Calculations with PBEsol in GPAW 26.7.0 determine which biaxial strain in the (0001) plane brings the mean nearest-neighbour distance of AlGa2InSe6 (R3) to 2.577 Å, within 0.002 Å. The available settings are restricted to 0, +0.8, +1.6 and +2.4 %.

At 0 %, the first calculation yields 2.550 Å.

+1.6 % is chosen next because the value so far is too low and stretching a crystal usually moves its atoms apart. It gives 2.573 Å.

The direction was right, the step too short. A run at +2.4 % gives 2.585 Å.

Neither +1.6 % nor +2.4 % reaches the tolerance, although the target of 2.577 Å lies between their results and the two settings are neighbours. The search therefore ends without a match. Closest: +1.6 %, with 2.573 Å. By linear interpolation, the target would be reached at about +1.87 %.